**Determination of the thickness of a film with (110) faces at which AlP (zinc blende) attains a given band gap**

For AlP (zinc blende), the band gap depends on the thickness of a film with (110) faces. The aim is to find the setting that gives 1.29 eV within a tolerance of 0.02 eV, and PBE calculations in Quantum ESPRESSO are used for this. Only a limited set of settings is available for the calculations, namely 3.9, 7.8, 11.7 and 15.6 Å.

The first run, at 7.8 Å, gives 1.45 eV.

This is too high, and from a single run the direction of the next step cannot be known. A second run is therefore made at 11.7 Å, giving 1.29 eV. The target of 1.29 eV is thus met within the tolerance, and the search is complete after two runs.